The aim is to find the biaxial strain in the (001) plane that gives Al2GaAsP2 (Cm) a band gap of 1.14 eV, to within 0.02 eV. We run calculations with PBE in GPAW 26.7.0 to find it. The runs are limited to 0, +1, +2 and +3 %.

We begin with a run at 0 %. It gives 1.62 eV. The search started at one end of the range, and the result was too high. That leaves only the settings on one side. I chose +2 % for the next run. The result was 1.34 eV.

Fitting a straight line to the last two runs, we expect the target at about +3.4 %. We run at +3 %, as close as we can get. The result is 1.13 eV. This result is within the tolerance. The search took three runs in total.